The aim is to find the biaxial strain in the (100) plane at which the density of Co6Pd (C2/m) reaches 9.731 g/cm³, within 0.020 g/cm³. This is determined with PET-OMat-S calculations in UPET. Runs are available at -3, -2, -1 and 0 % and at no intermediate or further settings.

The first run, at 0 %, gives 9.425 g/cm³. So far the result is too low. From physics, stretching a crystal usually lowers its density. Accordingly, −1 % was run next, and it gave 9.515 g/cm³. A straight line through the last two runs reaches the target at about −3.4 %. The nearest available setting is −3 %, which gives 9.736 g/cm³. This meets the target within the tolerance. The search stops here, with three runs made in total.